It was to be determined at which biaxial strain in the (001) plane the minimum direct gap of SiGeO4 (Cmmm) comes to 3.031 eV within 0.030 eV. Calculations were performed with VASP 6.6.1 at the PBE+D3(BJ) level. No runs can be carried out except at -2, -1, 0, +1 and +2 %.

Initially, −1 % was used, and 2.879 eV was obtained.

With the value below the target and only one run available, a second point was required. At +1 %, 2.612 eV was obtained.

A straight line through the last two runs reaches the target at about −2.1 %. The nearest available setting, −2 %, was used next and gave 3.031 eV.

The target of 3.031 eV is thus met within the tolerance, and the search is ended after three runs.